**Finding the biaxial strain in the (0001) plane that gives Ca3LiMgB3N6 (R-3m) a wanted density**

At which biaxial strain in the (0001) plane does the density of Ca3LiMgB3N6 (R-3m) reach 2.461 g/cm³, within 0.006 g/cm³? This is answered with BLYP calculations in SIESTA. The calculations are limited to 0, +1.2, +2.4 and +3.6 %, and no other settings are possible.

We start at 0 % and obtain 2.502 g/cm³.

Current value: too high. Because stretching a crystal usually lowers its density, the search moves toward +1.2 %. Result: 2.461 g/cm³.

The result falls within the tolerance. No further runs are needed.